We look for the thickness of a film with (110) faces at which CsRbSnBr6 (F-43m) has a band gap of 1.962 eV, within 0.020 eV, using PBE calculations in GPAW 26.7.0. Calculations are available only at the following settings: 3.9, 7.9, 11.8 and 15.7 Å.

We start at 15.7 Å and obtain 1.497 eV. The opening run took the outermost setting and fell short of the target. This leaves a single direction open. Moving to 11.8 Å gives 1.519 eV.

The direction was right, the step too small. A run at 3.9 Å, further on, gives 1.971 eV. This lies within the tolerance of the target, so the search ends after three runs.